Which of 13 crystals of three elements has a net spin moment per atom of 1.0 μB, within 0.1 μB? We calculate the net spin moment per atom one candidate at a time with r2SCAN in VASP. For the structures, we relied on a prior relaxation with PBE.

Earlier calculations give the density of states near the Fermi level of each candidate, listed below.

| candidate | structure | DOS within 0.2 eV of the Fermi level (states/eV per atom) |
|---|---|---|
| TiFeH2 | Pmma | 0.3 |
| CdNiS2 | R3m | 0.4 |
| GaFe3Bi | R-3m | 0.5 |
| FeNiB2 | Amm2 | 0.3 |
| Co2IN | P3m1 | 0.9 |
| TiTaO4 | P-4m2 | 0.4 |
| VCoN2 | R-3m | 0.3 |
| FeRu2Si | Heusler | 0.5 |
| HfCr2N3 | I4/mmm | 0.2 |
| CoNi3Pd2 | Amm2 | 1.0 |
| MnAl4Au | I422 | 0.3 |
| PrAg2Si2 | I4/mmm | 0.5 |
| Fe3Co2Pt | Cmmm | 0.7 |

To pick the next candidate, it helps that in earlier results for crystals of three elements, those with a higher density of states near the Fermi level mostly had a larger net spin moment per atom. Our first calculation is for MnAl4Au and gives 0.4 μB. That is too low, so a crystal with a higher density of states near the Fermi level is next: FeRu2Si, whose density of states near the Fermi level is 0.5 states/eV per atom. It gives 1.0 μB. This crystal meets the requirement, which finishes the search after two runs.